The target is a mean nearest-neighbour distance of 2.343 Å, within 0.040 Å. There are 16 crystals of two elements to choose from. Candidates are calculated one by one, using rSCAN in GPAW 26.7.0.

Each candidate comes with a known mean atomic mass. The values are listed here.

| candidate | mean atomic mass (u) |
|---|---|
| LuHf (WC type) | 177 |
| ZrRu (CsCl type) | 96 |
| PtSn2 (fluorite) | 144 |
| BaS (rock salt) | 85 |
| SiSn (zinc blende) | 73 |
| SnC (wurtzite) | 65 |
| LiCl (rock salt) | 21 |
| CuCl (zinc blende) | 49 |
| SnC (zinc blende) | 65 |
| In2Ag (antifluorite) | 113 |
| CsF (rock salt) | 76 |
| NbAs (I4_1md) | 84 |
| NbRh (P4/mmm) | 98 |
| Rb2Se (antifluorite) | 83 |
| TiO2 (P3_221) | 27 |
| AlP (zinc blende) | 29 |

Earlier results for crystals of two elements show a trend. Those with a higher mean atomic mass mostly have a larger mean nearest-neighbour distance. This guides the choice. Start with NbRh. The calculation gives 2.788 Å. This lies above the target. A lower mean atomic mass should help. CuCl is taken next, with a mean atomic mass of 49 u. The result is 2.320 Å. The value lies within the tolerance. The crystal we wanted has been found.